The task is to find, among 8 crystals of space group I4/mmm, a crystal with a formation energy of −0.85 eV/atom. The tolerance is 0.02 eV/atom. The calculations use AM05 in VASP, one candidate at a time.

Earlier calculations give the mean nearest-neighbour distance of each candidate. The table lists them.

| candidate | mean nearest-neighbour distance (Å) |
|---|---|
| SnPb4Se2S3 | 2.935 |
| YNi2B2C | 1.846 |
| Ta2PtRu | 2.783 |
| AlRe2 | 2.620 |
| ThRu2Si2 | 2.543 |
| SiGe2 | 2.703 |
| HfNi2Si2 | 2.362 |
| TiAl3 | 2.697 |

Among crystals of space group I4/mmm, a larger mean nearest-neighbour distance mostly goes with a higher formation energy. Earlier results show this. We use it to choose the next candidate.

We start with SiGe2. The calculation gives 0.32 eV/atom. The value lies above the target. So the next candidate should have a smaller mean nearest-neighbour distance. We take HfNi2Si2, whose mean nearest-neighbour distance is 2.362 Å. The result is −0.86 eV/atom. This value is close enough to −0.85 eV/atom. The search is complete after two runs.